Among 11 single layers, we look for a crystal whose electron affinity equals 2.51 eV within 0.10 eV. Each candidate is calculated in turn with TPSS in VASP. Before these calculations, the crystal structures are relaxed with PBE.

The table below lists the band gap of each candidate from earlier calculations.

```
candidate    band gap (eV)
Bi4Se3S3              1.35
GaSe                  1.97
MgCdCl4               4.45
AlInCdTe4             0.40
Zr2Hf2Se3S5           0.85
SnO                   2.46
HfSeS                 0.74
GeO                   3.17
CaMgCl4               5.80
ZrHfSeS3              0.96
Zr2Hf2Se5S3           0.74
```

For single layers, earlier results link a larger band gap to a smaller electron affinity in most cases, which directs the search. We start with Zr2Hf2Se5S3, whose electron affinity comes out at 5.14 eV. Since the result is too high, the next candidate has a larger band gap. For MgCdCl4 (4.45 eV), we obtain 3.59 eV. This is too high, so we turn to a crystal with a larger band gap: CaMgCl4, with 5.80 eV, gives 2.49 eV. This crystal therefore matches the target of 2.51 eV, and the search stops after three runs.